### Biaxial strain in the (100) plane required for a given volume per atom of Ga2O3 (C2/m)

Target: volume per atom of Ga2O3 (C2/m) equal to 10.58 Å³ ± 0.01 Å³, varying the biaxial strain in the (100) plane. Method: PBEsol, run in VASP. Calculations are available only at the following settings: 0, +1, +2 and +3 %.

The first run, at +2 %, gives 10.74 Å³. The current result is too high, and stretching a crystal usually gives it more volume. The search therefore moves to 0 %. Result: 10.58 Å³. With this result the target of 10.58 Å³ is reached within the tolerance, and the search stops.